Which share of Al replaced by B gives AlN (wurtzite) a maximum zone-centre vibration frequency of 1044.51 cm⁻¹, within 20.00 cm⁻¹? Runs with PBEsol in VASP settle it. Calculations can be done at 0, 16.7, 66.7, 83.3 and 100 % and at no other setting.

First run: 0 %, result 728.20 cm⁻¹.

Starting at the extreme setting left a value that is too low. Every remaining setting lies on one side. The next run uses 66.7 % and gives 996.08 cm⁻¹.

A straight line through the last two runs reaches the target at about 79 %. The nearest available setting is 83.3 %, which gives 1051.07 cm⁻¹.

That result is close enough to 1044.51 cm⁻¹. The search stops after three runs.